## Target lattice parameter c for LiZr2BiSe6 (Pmm2): search over pressure

This search targets a lattice parameter c of 5.314 Å, within 0.004 Å, for LiZr2BiSe6 (Pmm2), varying the pressure. All runs use PBEsol in VASP 6.6.1. Calculations are available only at the following settings: 0, 0.5, 1, 1.5 and 2 GPa.

At 0 GPa, the first run yields 5.342 Å. It is known that pressure usually shortens the lattice parameters. As the value was too high, the search moved to 1 GPa, and the result was 5.290 Å.

Linear estimation from the last two runs places the target near 0.54 GPa. The closest available setting, 0.5 GPa, gives 5.313 Å. This meets the target within the tolerance. In total, three runs were needed.